The aim is to find, among 12 crystals of space group R32, a crystal with a band gap of 4.365 eV within 0.200 eV. Candidates are calculated one after another with r2SCAN in VASP. These calculations start from structures that had already been relaxed with PBE. The candidates and their known values of the mean atomic mass are given below.

| candidate | mean atomic mass (u) |
|---|---|
| LuAl2FeO6 | 38.08 |
| Ca2Au3Sb3O8 | 72.77 |
| LaFe2SbO6 | 46.84 |
| SnO2 | 50.24 |
| W2MoC3 | 83.28 |
| AlGaS3 | 38.58 |
| AlGaO3 | 28.94 |
| SnPbO3 | 74.78 |
| LaAl2SbO6 | 41.06 |
| ScGaO3 | 32.54 |
| SrLaSn2O6 | 55.99 |
| AlGaSe3 | 66.72 |

Earlier results for crystals of space group R32 show that those with a higher mean atomic mass mostly have a smaller band gap. This guides the choice of candidates.

The search begins with LaFe2SbO6. Its band gap is 0.000 eV. This is too low, so a crystal with a lower mean atomic mass is tried next: AlGaO3, whose mean atomic mass is 28.94 u. It gives 4.479 eV. That matches the target of 4.365 eV, so this is the crystal that was sought.